To find a crystal with a maximum atomic spin moment of 0.53 μB (within 0.10 μB) among 8 crystals that contain rhodium, I ran r2SCAN+rVV10 calculations in the unnamed plane-wave code, one candidate after another.

The table below gives the mean nearest-neighbour distance for each candidate, taken from earlier calculations.

| candidate | mean nearest-neighbour distance (Å) |
|---|---|
| Ni2Rh7 (P-31m) | 2.6126 |
| Cr3Rh5 (Amm2) | 2.6228 |
| V2CrRh5 (Amm2) | 2.6186 |
| CuRh (WC type) | 2.6120 |
| CoRh (WC type) | 2.5734 |
| MnRh2Sn (Heusler) | 2.6979 |
| TiMnRh2 (Heusler) | 2.6420 |
| LuMnRh2 (Heusler) | 2.7516 |

Earlier results for crystals that contain rhodium show that those with a larger mean nearest-neighbour distance mostly have a larger maximum atomic spin moment, and I used that to guide the choice.

1. I started with LuMnRh2, which came out at 4.03 μB.
2. That is too high, so the next candidate had a smaller mean nearest-neighbour distance: CuRh, at 2.6120 Å. It gave 0.53 μB.

So this is the crystal in question, and the search ended after two runs.